## Finding the biaxial strain in the (001) plane at which Mn2Fe3Ni7 (Fmmm) reaches a target density

The question for Mn2Fe3Ni7 (Fmmm) is this: at which biaxial strain in the (001) plane does its density come to 8.842 g/cm³, within 0.010 g/cm³? Calculations with PBEsol in the unnamed code will tell us. Here the choice is limited: a run can be performed at -1, -0.5, 0, +0.5 and +1 %, and at no other setting.

Our first run is made at 0 % and returns 8.785 g/cm³. So far the result is too low. Physics tells us that stretching a crystal usually lowers its density, and following that hint we move to -1 %, where the value comes out at 8.898 g/cm³. Fitting a straight line to the last two points, we expect the target at about -0.50 %, so the next run is at -0.5 %, the nearest available setting. It yields 8.841 g/cm³. The result therefore lies close enough to the target of 8.842 g/cm³, and we stop after three runs.